# Value of the biaxial strain in the (001) plane for a chosen band gap in Ba2TiSnO6 (P4/mmm)

Calculations with r2SCAN in VASP are used to find the biaxial strain in the (001) plane that brings the band gap of Ba2TiSnO6 (P4/mmm) to 2.218 eV, within 0.007 eV. Calculations are available only at the following settings: 0, +1, +2 and +3 %.

The search begins at +2 %, with a result of 2.160 eV. The result lies below the target, and one run cannot show which way to move. The run at +1 % gives 2.221 eV. The target of 2.218 eV is thus met within the tolerance, and the search stops here.